The task is to find which of 12 crystals of space group P2/m has a maximum zone-centre phonon frequency without LO shift of 236 cm⁻¹, within 20 cm⁻¹. The maximum zone-centre phonon frequency without LO shift is calculated for one candidate at a time with PET-OMat-S in UPET 0.3.1.

The bulk modulus of each candidate is known from earlier calculations and is listed below.

| candidate | bulk modulus (GPa) |
|---|---|
| CoPdRu2Si8 | 152.8 |
| WMo3N4 | 347.9 |
| CaScBiTe2Se2 | 35.3 |
| HfTiNbVN4 | 256.9 |
| Al3Ga3Fe2 | 110.3 |
| Li4YNbN4 | 117.6 |
| In6CoCu2Ag3 | 69.4 |
| ZrNbMo2N4 | 290.9 |
| HfTi2VN4 | 259.4 |
| NaNbCrS4 | 41.4 |
| Zr6HfRuN8 | 240.0 |
| LiNiSe2S2 | 51.5 |

Among crystals of space group P2/m, a higher bulk modulus has in earlier results mostly gone with a higher maximum zone-centre phonon frequency without LO shift, and the selection is made accordingly.

First, Li4YNbN4 was calculated, giving 626 cm⁻¹. The result exceeds the target. The next candidate is therefore CaScBiTe2Se2, whose bulk modulus is lower at 35.3 GPa. Its result was 215 cm⁻¹. Drawing a straight line through the previous two results pointed to a bulk modulus of about 39.5 GPa. Among those left, NaNbCrS4 (41.4 GPa) was closest. Its result was 373 cm⁻¹. The search ends here without a match. On the results so far and the rule that guided the search, the wanted crystal should have a bulk modulus between 35.3 GPa and 41.4 GPa, yet none of the untried candidates falls in that range. The closest result was that of CaScBiTe2Se2, at 215 cm⁻¹.